We looked for a crystal among 9 crystals of space group P6_3/mmc whose maximum zone-centre phonon frequency without LO shift is 609 cm⁻¹, with a tolerance of 20 cm⁻¹. Each candidate was calculated in turn with r2SCAN in VASP.

We already have the mean atomic mass for all candidates. It is given in the following table.

| candidate | mean atomic mass (u) |
|---|---|
| Pd | 106.42 |
| YAl3 | 42.46 |
| TiN | 30.94 |
| Ag | 107.87 |
| Co | 58.93 |
| Pt | 195.08 |
| ScAlO3 | 23.99 |
| CaCuP | 44.87 |
| NbC | 52.46 |

Our choice was guided by earlier results for crystals of space group P6_3/mmc, where those with a higher mean atomic mass mostly have a lower maximum zone-centre phonon frequency without LO shift.

We started with CaCuP, which gives 299 cm⁻¹. That falls short of the target. Moving to a lower mean atomic mass, we tried ScAlO3 at 23.99 u, which gives 788 cm⁻¹. Drawing a straight line through the two latest results, we expect the target near a mean atomic mass of 31.63 u. The closest remaining candidate is TiN at 30.94 u, which gives 639 cm⁻¹. This is higher than we want, so we went to YAl3, whose mean atomic mass of 42.46 u is higher. We get 342 cm⁻¹. So the search stops here. To reach the target of 609 cm⁻¹, the mean atomic mass would need to lie between 30.94 u and 42.46 u, judging from our results and the rule behind the search. None of the untried candidates has a mean atomic mass in that window. The nearest result came from TiN, at 639 cm⁻¹.